Here the question is which of 12 crystals of three elements gives a longitudinal speed of sound of 6.75 km/s. A deviation of 0.20 km/s is allowed. The longitudinal speed of sound is calculated candidate by candidate, using PBEsol in VASP.

Each candidate's mean nearest-neighbour distance comes from an earlier calculation. The table gathers these values.

```
candidate         structure  mean nearest-neighbour distance (Å)
Sc3InC                Pm-3m                                 2.44
Ca3MgGe2              Pn-3m                                 3.02
CsKH2                P4/mmm                                 3.00
Pd3PtAs8                R-3                                 2.45
Li4AsH               I4_1/a                                 1.97
Na8SeO3               Pm-3m                                 2.52
Sc4AlN5              I4/mmm                                 2.14
KNbO3      cubic perovskite                                 2.16
Ti3InC                Pm-3m                                 2.27
K4SnS4                P-43m                                 2.76
Al4PN3                   Cm                                 1.96
Y3Mg2Sn               P-3m1                                 3.16
```

Among crystals of three elements, a larger mean nearest-neighbour distance mostly goes with a lower longitudinal speed of sound. Earlier results show this. We use it to pick the next candidate. Start with Sc4AlN5. The calculation gives 10.08 km/s. Too high. The next candidate needs a larger mean nearest-neighbour distance. That is K4SnS4, at 2.76 Å. Its result is 3.54 km/s. A linear estimate from the last two results gives a mean nearest-neighbour distance of about 2.46 Å. Pd3PtAs8 is nearest among those left. Its mean nearest-neighbour distance is 2.45 Å, and it gives 5.11 km/s. Draw a straight line through the last two results. It reaches the target near a mean nearest-neighbour distance of 2.13 Å. The closest remaining candidate is KNbO3, with 2.16 Å. Its result is 8.63 km/s. A straight line through the last two results puts the target at a mean nearest-neighbour distance of about 2.31 Å. Among the crystals left, Ti3InC comes nearest, at 2.27 Å. It gives 6.94 km/s. The value lies within the tolerance. The crystal we wanted has been found.